**How to find the biaxial strain in the (001) plane that gives Mg2Si (antifluorite) a wanted phonon-limited electron mobility at 300 K normal to the strained plane**

Here we search for the biaxial strain in the (001) plane that gives Mg2Si (antifluorite) a phonon-limited electron mobility at 300 K normal to the strained plane of 739.8 cm²/(V s), with a tolerance of 10.0 cm²/(V s), by running PBEsol calculations in Quantum ESPRESSO. For the mobility, the bands were fitted to HSE06 in VASP, and the electron–phonon couplings come from a GGA in Quantum ESPRESSO. Runs are available at -2.4, -1.6, -0.8 and 0 % and at no other settings.

Our starting point is 0 %, which gives 527.5 cm²/(V s).

The value from the first run, made at the end of the range, is too low. The remaining settings all lie on one side, so −0.8 % comes next. It yields 667.1 cm²/(V s).

Since the last step helped but fell short, the next run is at −2.4 %, further along. It gives 764.5 cm²/(V s).

Now the target is bracketed by −2.4 % and −0.8 %. A run at −1.6 %, between the two, gives 735.9 cm²/(V s).

That result is close enough to 739.8 cm²/(V s), and we can stop.

Exactly 739.8 cm²/(V s) would come at roughly −1.709 %, as interpolation between the runs shows.

It helps to collect all the runs in one place, so the table below gives them in the order they were made.

```
strain (%)  phonon-limited electron mobility at 300 K normal to the strained plane (cm²/(V s))
0                                                                                        527.5
−0.8                                                                                     667.1
−2.4                                                                                     764.5
−1.6                                                                                     735.9
```